Searching crystals that contain sodium for a chosen maximum zone-centre phonon frequency without LO shift

We have 13 crystals that contain sodium. We want one with a maximum zone-centre phonon frequency without LO shift of 2237.16 cm⁻¹, give or take 20.00 cm⁻¹. Each candidate is calculated separately with PBE in VASP. For each candidate, the mean nearest-neighbour distance has been calculated before. These values are collected below.

```json
[
  {"candidate": "Na6BiAs", "structure": "P-6m2", "mean nearest-neighbour distance (Å)": 3.03},
  {"candidate": "Cs2NaLaF6", "structure": "Fm-3m", "mean nearest-neighbour distance (Å)": 2.53},
  {"candidate": "NaScO2", "structure": "I4_1/amd", "mean nearest-neighbour distance (Å)": 2.14},
  {"candidate": "Na2LiInP2", "structure": "P-4m2", "mean nearest-neighbour distance (Å)": 2.73},
  {"candidate": "K3NaH4", "structure": "Pmmm", "mean nearest-neighbour distance (Å)": 2.68},
  {"candidate": "K2NaCl3", "structure": "P-3m1", "mean nearest-neighbour distance (Å)": 3.04},
  {"candidate": "NaZr2BiO6", "structure": "P4mm", "mean nearest-neighbour distance (Å)": 2.12},
  {"candidate": "NaCNO", "structure": "R3m", "mean nearest-neighbour distance (Å)": 1.52},
  {"candidate": "NaMgAs", "structure": "P4/nmm", "mean nearest-neighbour distance (Å)": 2.80},
  {"candidate": "Cs2NaYCl6", "structure": "Fm-3m", "mean nearest-neighbour distance (Å)": 2.90},
  {"candidate": "NaLiTe", "structure": "P4/nmm", "mean nearest-neighbour distance (Å)": 2.93},
  {"candidate": "K2NaInAs2", "structure": "Ibam", "mean nearest-neighbour distance (Å)": 3.03},
  {"candidate": "NaLiNb2S6", "structure": "R3", "mean nearest-neighbour distance (Å)": 2.38}
]
```

We can use earlier results for crystals that contain sodium. In these, a larger mean nearest-neighbour distance usually comes with a lower maximum zone-centre phonon frequency without LO shift. So the mean nearest-neighbour distance helps us choose. Let us begin with NaLiTe. Its maximum zone-centre phonon frequency without LO shift is 351.87 cm⁻¹. This falls short of the target. Next we look for a smaller mean nearest-neighbour distance. We take NaCNO, whose mean nearest-neighbour distance is 1.52 Å. It yields 2242.83 cm⁻¹. So this crystal matches the target of 2237.16 cm⁻¹. We can stop the search now.